**Selecting from gold-doped crystals by substitution energy**

This search asks which of 13 gold-doped crystals has a substitution energy of 4.52 eV, within 0.20 eV. We calculate the substitution energy with PBE in VASP 6.6.1, one candidate at a time. Earlier calculations give the distance to the site's neighbours of each candidate, listed below.

<table>
<tr><th>candidate</th><th>crystal structure</th><th>defect</th><th>mean distance to neighbours (Å)</th></tr>
<tr><td>PtSi</td><td>Pnma</td><td>Au-doped, cell of 32 atoms</td><td>2.738</td></tr>
<tr><td>Mg2Cd4SeS5</td><td>P3m1</td><td>Au-doped, cell of 36 atoms</td><td>2.574</td></tr>
<tr><td>MgVAs2</td><td>P6_3/mmc</td><td>Au-doped, cell of 32 atoms</td><td>2.642</td></tr>
<tr><td>HgSO4</td><td>–</td><td>Au-doped, sheet, cell of 24 atoms</td><td>2.326</td></tr>
<tr><td>LiMgHgPd</td><td>F-43m</td><td>Au-doped, cell of 32 atoms</td><td>2.790</td></tr>
<tr><td>ZnCd2SeS2</td><td>P3m1</td><td>Au-doped, cell of 24 atoms</td><td>2.558</td></tr>
<tr><td>AlNi</td><td>R-3m</td><td>Au-doped, +1.6% biaxial strain in the (0001) plane, cell of 32 atoms</td><td>2.716</td></tr>
<tr><td>MgHgS2</td><td>P-4m2</td><td>Au-doped, cell of 32 atoms</td><td>2.504</td></tr>
<tr><td>ZnTe</td><td>zinc blende</td><td>Au-doped, cell of 32 atoms</td><td>2.727</td></tr>
<tr><td>PtSb</td><td>NiAs type</td><td>Au-doped, cell of 32 atoms</td><td>2.856</td></tr>
<tr><td>PbSe</td><td>rock salt</td><td>Au-doped, cell of 32 atoms</td><td>2.933</td></tr>
<tr><td>Zn2SiO4</td><td>I-42d</td><td>Au-doped, cell of 28 atoms</td><td>2.253</td></tr>
<tr><td>MgSn2O3</td><td>P2_1/m</td><td>Au-doped, cell of 24 atoms</td><td>2.164</td></tr>
</table>

The search draws on a trend from earlier results: gold-doped crystals with a larger distance to the site's neighbours mostly have a lower substitution energy. First, we calculate Au-doped AlNi and obtain 0.34 eV. That is too low, so the next candidate has a smaller distance to the site's neighbours: Au-doped Zn2SiO4, at 2.253 Å. It gives 4.53 eV. The result falls within the tolerance of the target, so this crystal is the one sought, found after two runs.